## Search over share of Sc replaced by Lu for a target lattice parameter b of GdScO3 (Pnma)

It is to be determined at which share of Sc replaced by Lu the lattice parameter b of GdScO3 (Pnma) is 8.17 Å, with a tolerance of 0.02 Å. PBE calculations in the unnamed code are used for this. The choice of setting is confined to 0, 25, 50, 75 and 100 %, as runs cannot be performed anywhere else.

A first run was made at 25 %, giving 8.12 Å. The result is too low. Since one run does not show which way to go, a second run was made at 0 %, giving 8.02 Å.

Since the last step moved away from the target, a run on the other side, at 50 %, was made and gave 8.20 Å. Between the neighbouring settings 25 % and 50 %, the results pass the target of 8.17 Å, yet neither is within the tolerance. It is estimated by linear interpolation that the target is reached at about 41 %. The closest value obtained is 8.20 Å, with 50 %.